Tuning the density of BiSe (P-3m1) through the biaxial strain in the (0001) plane

To find the biaxial strain in the (0001) plane at which BiSe (P-3m1) attains a density of 8.466 g/cm³, within 0.005 g/cm³, we performed a series of LDA calculations with VASP 6.6.1. Since runs are possible only at 0, +0.5, +1 and +1.5 %, the answer is restricted to these values.

The first calculation, at +1.5 %, gives 8.367 g/cm³. It is known that stretching a crystal usually lowers its density. As the current result was too low, this pointed to +0.5 % as the next setting, and the run there gave 8.434 g/cm³.

A straight line through the last two results reaches the target at about +0.02 %. The nearest available setting is 0 %, which gives 8.469 g/cm³. This value lies within the tolerance, so the search was complete after three runs.